The search concerned RuTeS (Cm): at which biaxial strain in the (001) plane would its volume per atom be 20.44 Å³, within 0.03 Å³? It was carried out with SevenNet-l3i5 in SevenNet. No settings other than -2, -1, 0, +1 and +2 % could be used for the runs.

The search began at 0 %, where the value came out at 20.71 Å³.
So far the result had been too high. It is known that stretching a crystal usually gives it more volume. The search therefore moved to -2 %, and this gave 20.44 Å³.
Since the value was within the tolerance, the search concluded, having required two runs in all.